My aim is a crystal among 10 crystals of space group Pmm2 that contain tellurium with a lattice parameter b of 14.12 Å, give or take 0.03 Å. I run rev-vdW-DF2 calculations in Quantum ESPRESSO 7.5 for one candidate after another.

For every candidate I already have the mean atomic mass, given in this table.

| candidate | mean atomic mass (u) |
|---|---|
| NbReW2Te8 | 139.0 |
| NbW2MoTe8 | 131.4 |
| ReW2MoTe8 | 139.2 |
| TiWMo2Te8 | 120.4 |
| Ta3MoTe2Se6 | 114.0 |
| WMo3Te8 | 124.4 |
| W3MoTe2Se6 | 114.7 |
| VWMo2Te8 | 120.6 |
| VMo3Te6S2 | 97.4 |
| Pt3MoTe2Se6 | 117.5 |

Earlier results for crystals of space group Pmm2 that contain tellurium indicate that the lattice parameter b tends to be larger when the mean atomic mass is higher, so I chose candidates with this in mind.

I started with W3MoTe2Se6. Its lattice parameter b comes out as 13.44 Å. The value is below the target. I therefore chose WMo3Te8, with its higher mean atomic mass of 124.4 u, and got 14.10 Å. With this result, I have found the crystal I was looking for, after two runs.